Calculations with UPET 0.3.1 at the PET-OMAD-S level are used to find the share of Te replaced by Se at which Te (P3_121) has a volume per atom of 30.41 Å³ ± 0.40 Å³. Runs exist for 0, 16.7, 50, 83.3 and 100 % only. Other settings are not covered.

A first calculation at 0 % gives 31.82 Å³.

The search started at an end of the setting range. That run gave a value above the target, so the remaining candidates all lie on one side of it. 16.7 % is next and gives 30.17 Å³.

That lies within the tolerance, so no further runs are made.